Matching a wanted Debye temperature among crystals of three elements

Our goal is a crystal with a Debye temperature of 574.8 K, within 20.0 K, among 12 crystals of three elements. With PET-OMat-S in UPET 0.3.1, we calculate one candidate at a time until we find one. Earlier calculations already give the mean nearest-neighbour distance for each candidate, as listed in the following table.

| candidate | structure | mean nearest-neighbour distance (Å) |
|---|---|---|
| LiInS2 | I-42d | 2.4650 |
| Mg2CdBi2 | P-3m1 | 3.0539 |
| Al6CoCu2 | P-3m1 | 2.4452 |
| InNi2Cu | P-6m2 | 2.5052 |
| Hf2SiC | R-3m | 2.4144 |
| Zn3Al5Au4 | P-42m | 2.6104 |
| Ni3Ag4Rh | R3m | 2.6435 |
| Ge3SnTe4 | R-3m | 3.0321 |
| NbV3O8 | P2/m | 1.9319 |
| Ni3RuSi8 | C2/m | 2.3608 |
| ScRu3C | Pm-3m | 2.2077 |
| Ti3Co2Si3 | Cmcm | 2.3644 |

Earlier results for crystals of three elements show that those with a larger mean nearest-neighbour distance mostly have a lower Debye temperature, and we use this to guide the choice of candidates.

We begin the search with Zn3Al5Au4, obtaining a Debye temperature of 125.5 K. The result lies below the target. Following the rule of thumb, we pick a crystal whose mean nearest-neighbour distance is smaller, namely NbV3O8 (1.9319 Å), and obtain 664.0 K. Since we are above the target, the next candidate should have a larger mean nearest-neighbour distance. We choose Ni3RuSi8, whose mean nearest-neighbour distance is 2.3608 Å, and get 400.3 K. From the last two results, a linear estimate gives a mean nearest-neighbour distance of roughly 2.0770 Å. Among the candidates left, ScRu3C is nearest with 2.2077 Å. The result is 562.0 K. The search among the crystals is complete, since this one meets the target of 574.8 K.